### Selecting from crystals with the half-Heusler structure on the basis of density

Using VASP at the LDA level, we calculate the density of 16 crystals with the half-Heusler structure one at a time until a value of 9.48 g/cm³, within 0.20 g/cm³, is found.

The table below lists the previously known mean atomic mass of each candidate.

\begin{tabular}{lr}
\hline
candidate & mean atomic mass (u) \\
\hline
LiInGe & 65 \\
YNiSb & 90 \\
NiSiC & 33 \\
TiPtSi & 90 \\
CaLiBi & 85 \\
LiZnP & 34 \\
LiMgBi & 80 \\
CuSiC & 35 \\
TbNiSb & 113 \\
ErNiSb & 116 \\
PbClF & 87 \\
LiHgN & 74 \\
InIrBi & 172 \\
ZnInGe & 84 \\
NiSiAs & 54 \\
SrClF & 47 \\
\hline
\end{tabular}

In the case of crystals with the half-Heusler structure, earlier work shows that a higher mean atomic mass is largely associated with a higher density, and the search is steered accordingly. We begin with NiSiAs, for which the density is 6.14 g/cm³. The result is below the target, so TbNiSb, with a higher mean atomic mass of 113 u, is calculated next and gives 9.37 g/cm³. Agreement with 9.48 g/cm³ is achieved within the tolerance, identifying this crystal as the one sought.